## Screening crystals of space group I4/mmm for a target Debye temperature

Using PBEsol in VASP 6.6.1, we calculate the Debye temperature of one candidate after another from 14 crystals of space group I4/mmm until one comes within 20.00 K of 184.45 K. Previous calculations provide the mean nearest-neighbour distance of each candidate, and the table below gathers them together.

```
candidate,mean nearest-neighbour distance (Å)
Sr5CaBi2N2,2.7468
Al3Ru2,2.5380
Hf2TaC3,2.2457
KLiO,2.0914
CsAuBr3,2.7437
Ti4CN2,2.0662
Ti3C2N,2.1219
SrAg2Si2,2.6308
Al4CuW,2.5810
SrFe2P2,2.3739
SnPb4Te5,3.1892
YRu2Ge2,2.5752
Ta2Ag3,2.8222
Li3Pd,2.6665
```

For crystals of space group I4/mmm, previous results indicate that the Debye temperature is mostly lower where the mean nearest-neighbour distance is larger. The search makes use of this when choosing the next crystal.

The search begins with Sr5CaBi2N2, for which the calculation gives 293.00 K. The result is above the target. We therefore move to a larger mean nearest-neighbour distance and take Ta2Ag3 (2.8222 Å), which gives 249.79 K. That is too high, so the next candidate is a crystal with a larger mean nearest-neighbour distance: SnPb4Te5, whose mean nearest-neighbour distance is 3.1892 Å. It gives 192.62 K. That matches the target, 184.45 K, and the search ends here.